I searched for the strain along [100] under uniaxial stress at which the band gap of W2TeS3 (Imm2) is 0.43 eV, give or take 0.01 eV, using PBE+D3(BJ) in VASP 6.6.1. Keep in mind that the calculations can only be done at -0.5, 0, +0.5 and +1 %.

The run at 0 % came first, with 0.41 eV. The value was below the target, so I added a run at +0.5 % to see the direction. That gave 0.44 eV. Since that falls inside the tolerance, no further runs were needed. In total it took two runs. Exactly 0.43 eV should lie at about +0.333 %, interpolating between the runs.